This section follows a search through 13 crystals that contain cadmium for a minimum direct gap of 1.13 eV, with a tolerance of 0.10 eV, where each candidate was calculated in turn with r2SCAN+D3(BJ) in the unnamed plane-wave code.

Known values of the mean atomic mass for all candidates are collected in the following table.

| candidate | mean atomic mass (u) |
|---|---|
| CdH14C14N2Cl2O (P-1) | 12.05 |
| HfCdO3 (R-3) | 67.78 |
| Al2Cd2Se5 (P-3m1) | 74.85 |
| ZnGa2CdCu2S6 (P1) | 53.06 |
| CdSe (wurtzite) | 95.69 |
| CdTe (wurtzite) | 120.00 |
| CdCl2 (CdI2 type) | 61.10 |
| Cd2SiSnO6 (R3) | 46.76 |
| Zn3CdSe4 (P-43m) | 78.05 |
| Cd3SeS2 (Imm2) | 80.05 |
| CdF2 (fluorite) | 50.14 |
| CdS (wurtzite) | 72.23 |
| CdP2 (Pna2_1) | 58.12 |

Since earlier results for crystals that contain cadmium mostly pair a higher mean atomic mass with a smaller minimum direct gap, candidates were chosen with this in mind.

For Zn3CdSe4, the first candidate, the calculated minimum direct gap is 1.64 eV. Being too high, the result leads to CdSe, a candidate with a higher mean atomic mass of 95.69 u. Its calculation gives 1.14 eV. CdSe meets the target with 1.14 eV, close to 1.13 eV, after two runs in all.